## Which of the crystals that contain aluminium has the Young's modulus I was after

I wanted to find, among 11 crystals that contain aluminium, one with a Young's modulus of 65 GPa give or take 8 GPa. Each candidate was calculated in turn with PET-OMat-S in UPET.

For each candidate, the formation energy is known from earlier calculations and is shown below.

| candidate | structure | formation energy (eV/atom) |
|---|---|---|
| Al2NiPt | Pmn2_1 | −0.76 |
| Al2BAsN4 | Pm | −0.54 |
| Al4As2PN | Cm | −0.57 |
| Ta3Mn3Al2 | R3m | −0.14 |
| Al5Bi2Sb3 | R3m | −0.04 |
| Mn2AlAu | Pmmm | −0.14 |
| Ti6AlBSb | P-6 | −0.44 |
| ScAlIn2N4 | Cm | −0.70 |
| AlCu4Ag3 | Pmm2 | 0.02 |
| TaMnAlRh | F-43m | −0.57 |
| Sc2AlInN4 | R-3m | −1.14 |

In earlier results for crystals that contain aluminium, the ones with a higher formation energy mostly had a lower Young's modulus, which is what I used here.

For Sc2AlInN4, my first candidate, the Young's modulus is 275 GPa. This is too high, so a crystal with a higher formation energy is next: Ta3Mn3Al2, with −0.14 eV/atom. It gives 148 GPa. With the value too high, the next candidate is AlCu4Ag3, with a higher formation energy (0.02 eV/atom). It yields 72 GPa. That matches 65 GPa, so this is the crystal I was after, found in three runs.